Candidates are drawn from 9 sheets that contain cadmium, and for each in turn the ionisation energy is calculated with LDA in VASP 6.6.1. The aim is a value of 6.336 eV, within 0.040 eV.

Values of the band gap from earlier calculations are given for each candidate in the table below.

<table>
<tr><th>candidate</th><th>form</th><th>band gap (eV)</th></tr>
<tr><td>CdI2</td><td>4 layers</td><td>2.107</td></tr>
<tr><td>ZnCd3I8</td><td>single layer</td><td>2.156</td></tr>
<tr><td>Cd2I3Cl</td><td>single layer</td><td>2.095</td></tr>
<tr><td>CdBr2</td><td>turned 180°, Br over Br</td><td>3.028</td></tr>
<tr><td>ZnCd3Br8</td><td>single layer</td><td>3.320</td></tr>
<tr><td>Cd2Br3Cl</td><td>single layer</td><td>3.311</td></tr>
<tr><td>Cd2I2BrCl</td><td>single layer</td><td>2.332</td></tr>
<tr><td>CdCl2</td><td>parallel, Cl over Cl</td><td>3.733</td></tr>
<tr><td>CdSe</td><td>single layer</td><td>0.275</td></tr>
</table>

For sheets that contain cadmium, earlier calculations indicate that the ionisation energy is mostly higher where the band gap is larger. The selection of candidates follows this trend. Starting with CdSe, one obtains 5.193 eV. With the result below the target, CdI2 follows, having a band gap of 2.107 eV, which is larger. Its result is 6.311 eV. That result is within the tolerance, and this crystal is therefore the one sought.